### Finding the biaxial strain in the (110) plane at which BAs (zinc blende) reaches a target mean nearest-neighbour distance

Question: what biaxial strain in the (110) plane gives BAs (zinc blende) a mean nearest-neighbour distance of 2.064 Å, within 0.001 Å? The runs below use MACE-MPA-0 as implemented in MACE. The settings I can compute are limited to -1.2, 0, +1.2 and +2.4 %.

At +1.2 %, the result is 2.084 Å. So far the result is too high. Because stretching a crystal usually moves its atoms apart, the next run used -1.2 %. It gives 2.064 Å. This meets the target within the tolerance, which ends the search after two runs.